**Dependence of the lattice parameter a of ThLi2N2 (P-3) on the pressure and choice of a working point**

The aim of this experiment is to find the pressure at which ThLi2N2 (P-3) has a lattice parameter a of 6.282 Å, with a tolerance of 0.006 Å. The runs use r2SCAN in the unnamed plane-wave code. Within this protocol, a run can be made at each of 0, 3, 6 and 9 GPa, and at no setting outside this list.

We begin at 0 GPa, which yields 6.408 Å.
The value so far is too high. Since pressure usually shortens the lattice parameters, the next run moves to 3 GPa, which gives 6.363 Å.
A linear estimate from the last two points puts the target near 8.4 GPa, so the run is made at 9 GPa, the closest setting available, and gives 6.286 Å.
With this the target of 6.282 Å is met within the tolerance, and the search is complete.